Which of the films with (110) faces that contain oxygen has the wanted surface energy?

Which of these 9 films with (110) faces that contain oxygen has a surface energy of 1.69 J/m², within 0.05 J/m²? To answer that, the candidates were calculated one at a time with LDA in Quantum ESPRESSO 7.5. We already have the mean nearest-neighbour distance of each candidate from previous calculations. They are:

\begin{tabular}{lrrr}
\hline
candidate & crystal structure & film & mean nearest-neighbour distance (Å) \\
\hline
In2Si2O7(110) & C2/m & 5.1 Å & 1.71 \\
NbBO4(110) & I4\_1/amd & 6.5 Å & 1.56 \\
LiInO(110) & P4/mmm & 6.2 Å & 2.07 \\
CsKO(110) & half-Heusler & 7.0 Å & 2.68 \\
Cu3AgO2(110) & Cmce & 8.7 Å & 1.88 \\
TiO2(110) & P4\_2/mnm & 9.7 Å & 1.87 \\
Ta2O5(110) & Cmmm & 11.0 Å & 1.90 \\
MgO(110) & rock salt & 8.8 Å & 2.01 \\
HfSiO4(110) & I4\_1/amd & 9.2 Å & 1.70 \\
\hline
\end{tabular}

The choice is guided by earlier results for films with (110) faces that contain oxygen: in those, a larger mean nearest-neighbour distance mostly came with a lower surface energy.

I started with TiO2(110), which gives 1.07 J/m². This is less than the target, which points toward a smaller mean nearest-neighbour distance. HfSiO4(110), with 1.70 Å, gives 1.63 J/m². The result is below the target. I therefore moved to a crystal with a smaller mean nearest-neighbour distance, namely NbBO4(110) (1.56 Å), which gives 1.82 J/m². So the search ends here with no hit. It is worth seeing how that conclusion is reached. The results and the guiding rule together say the wanted crystal should have a mean nearest-neighbour distance between 1.56 Å and 1.70 Å, and when I checked the candidates we had not run yet, none of them fell between those values. The closest result was HfSiO4(110)'s, at 1.63 J/m².